# Tuning the volume per atom of SiO2 (rutile) by strain along [100] under uniaxial stress

Calculations with PBEsol, carried out in SIESTA, are used to find the strain along [100] under uniaxial stress that brings the volume per atom of SiO2 (rutile) to 7.797 Å³, within 0.005 Å³. Calculations are available only at the following settings: -3, -2, -1 and 0 %.

The search begins at 0 %, with a result of 7.903 Å³. So far the result is too high, and stretching a crystal usually gives it more volume. The search therefore moves to -1 %, which gives 7.870 Å³. The last two runs, joined by a straight line, point to roughly -3.2 %. -3 % is the closest setting available and yields 7.797 Å³. Here the result is close enough to 7.797 Å³ to fall within the tolerance, which ends the search.